Problem: at which biaxial strain in the (0001) plane does the density of PtO2 (CdI2 type) reach 10.86 g/cm³, to within 0.01 g/cm³? We answer this with PET-MAD-S 1.6+D3(BJ) calculations in UPET. Keep in mind that calculations are available only at 0, +1.2, +2.4 and +3.6 %, so the answer has to be one of these settings.

We start at 0 % and obtain 10.97 g/cm³. So far the result is too high. Recall that stretching a crystal usually lowers its density. Following that, we try +2.4 % next and obtain 10.86 g/cm³. This meets the target of 10.86 g/cm³ within the tolerance, so no further runs are needed.